Reaching a set density of states near the Fermi level in Co2Rh (CdI2 type) by adjusting the thickness of a film with (10-10) faces

This section searches for the thickness of a film with (10-10) faces at which Co2Rh (CdI2 type) has a density of states near the Fermi level of 1.379 states/eV per atom, within 0.004 states/eV per atom. The runs use PBE in VASP. No values are stored for settings other than 4.5, 6.8, 9 and 11.3 Å.

The search opens with a run at 11.3 Å, which gives 1.299 states/eV per atom. With the first run at an extreme setting and a result below the target, there is no room to go further out. The search continues with 9 Å and obtains 1.314 states/eV per atom.

Moving the same way, only further, the next run is at 6.8 Å and gives 1.362 states/eV per atom. Since the direction was right but the step too small, 4.5 Å comes next, with 1.380 states/eV per atom. This is within the tolerance, so the search ends here.